### Finding the pressure that gives NaCNO (R3m) a chosen minimum direct gap

At which pressure does the minimum direct gap of NaCNO (R3m) come to 5.43 eV, within 0.01 eV? Calculations with r2SCAN in GPAW 26.7.0 answer this. Runs are available only at the following settings: 0, 2, 4 and 8 GPa.

A first run at 0 GPa yields 5.18 eV.

A first run at the edge of the range gave too low a value. There is nothing further out to try, so the search moves inward to 2 GPa, which yields 5.27 eV.

A linear estimate based on the last two runs suggests 5.6 GPa. Since 4 GPa is the nearest setting available, that is where the next run goes. It gives 5.33 eV.

A straight line through the last two runs reaches the target at about 7.3 GPa. The nearest available setting is 8 GPa, which gives 5.43 eV.

This result is close enough to the target of 5.43 eV, and the search stops after four runs.